Adjusting the pressure to set the lattice parameter c of MgCdS2 (R-3m)

For MgCdS2 (R-3m), the goal is a lattice parameter c of 17.83 Å within 0.03 Å, and r2SCAN calculations in VASP 6.6.1 are used to find the pressure that achieves it. Because the runs could be performed only at 0, 4, 8 and 12 GPa, the search for the wanted value is restricted to these settings.

At 0 GPa, the initial run gives 18.50 Å.

The value so far was too high. Because pressure usually shortens the lattice parameters, the next run used 4 GPa, which gave 18.23 Å.

Continuing in the same direction, a run at 8 GPa gives 18.01 Å, since the last step had not gone far enough.

A linear estimate from the last two runs points to about 11.3 GPa, so we run at 12 GPa, the closest available setting, and obtain 17.82 Å.

That is close enough to the target of 17.83 Å, and the search is complete after four runs.

The following table summarizes each of the runs described above, listed in the order they were made.

| pressure (GPa) | c (Å) |
|---|---|
| 0 | 18.50 |
| 4 | 18.23 |
| 8 | 18.01 |
| 12 | 17.82 |